Selecting from crystals of space group P3m1 by density

Using SevenNet with SevenNet-0+D3(BJ), candidates from 12 crystals of space group P3m1 are calculated one by one until one has a density of 5.43 g/cm³ within 0.10 g/cm³. The table below lists the mean atomic mass of each candidate, which is already known.

| candidate | mean atomic mass (u) |
|---|---|
| SiGe6Sn5 | 88.12 |
| LiScS2 | 29.00 |
| GaInTeSe | 97.78 |
| Ga4Se3S | 68.48 |
| GaInSe2 | 85.62 |
| ZnCdO2 | 52.45 |
| NaYSO | 39.99 |
| AlGa3In2N6 | 45.82 |
| Al3Ga5Se6S2 | 60.47 |
| LiAsO2 | 28.46 |
| AlGa3Sb2As2 | 78.69 |
| Ga8Se7S | 71.42 |

Guiding the choice is a trend from earlier results for crystals of space group P3m1: those with a higher mean atomic mass mostly have a higher density. A first calculation, for AlGa3Sb2As2, returns 5.12 g/cm³. Since the result falls short of the target, GaInSe2 follows, with a higher mean atomic mass of 85.62 u, and yields 5.23 g/cm³. With the value too low, SiGe6Sn5 is tried next for its higher mean atomic mass of 88.12 u. Result: 5.34 g/cm³. With a result matching 5.43 g/cm³, this crystal is the one looked for. It took three runs.